We want to find the biaxial strain in the (0001) plane at which AlBPN (P3m1) has a density of 2.943 g/cm³, to within 0.008 g/cm³. The calculations use PBEsol in VASP 6.6.1. Keep in mind that the runs are limited to 0, +0.8, +1.6 and +2.4 %.

A first run at 0 % comes out at 3.006 g/cm³.
So far the result is too high. We know that stretching a crystal usually lowers its density. That points us to +1.6 %, and this run gives 2.926 g/cm³.
Since 0 % and +1.6 % bracket the target, the next run is at +0.8 %, between them, and gives 2.965 g/cm³.
So the search ends without a match. Between +0.8 % and +1.6 % the result crosses 2.943 g/cm³, yet both results miss the tolerance. We report +1.6 %, which gives 2.926 g/cm³, as the closest. A linear estimate puts the target at about +1.25 %.

The table below lists all the runs described above, in the order they were made.

| strain (%) | density (g/cm³) |
|---|---|
| 0 | 3.006 |
| 1.6 | 2.926 |
| 0.8 | 2.965 |